Finding the pressure that gives AlBN2 (P-3m1) the wanted minimum direct gap

Let's find, for AlBN2 (P-3m1), the pressure at which the minimum direct gap is 2.04 eV, allowing 0.01 eV either way. The calculations are done with PBE+D3(BJ) in VASP. Here the choice is fixed in advance: a run is possible at 0, 0.5, 1 and 2 GPa and at no other setting.

First we try 0 GPa, which gives 2.13 eV.
Look at where we started: an end of the range, and the value was already too high. Only one direction is left, so we go to 0.5 GPa, which gives 2.03 eV.
Close enough to 2.04 eV, and the search ends after two runs.
Between the runs, an interpolation puts exactly 2.04 eV at about 0.450 GPa.